**Sr2WO5 (Pnma): setting the band gap through the choice of biaxial strain in the (001) plane**

The question is at which biaxial strain in the (001) plane the band gap of Sr2WO5 (Pnma) reaches 2.877 eV, within 0.004 eV. I approached it with PBE calculations in GPAW. Calculations can only be run at the following settings: 0, +1, +2 and +3 %.

At 0 %, the calculation gives 2.834 eV. With the first run at the end of the available range giving a value that is too low, all remaining settings lie on one side of it. Of these, +1 % is tried next and gives 2.841 eV.

That moved toward the target without reaching it. Continuing in the same direction to +2 % gave 2.879 eV. This lies within the tolerance, so the search ends here. Exactly 2.877 eV would be expected at about +1.95 %, by interpolation between the runs.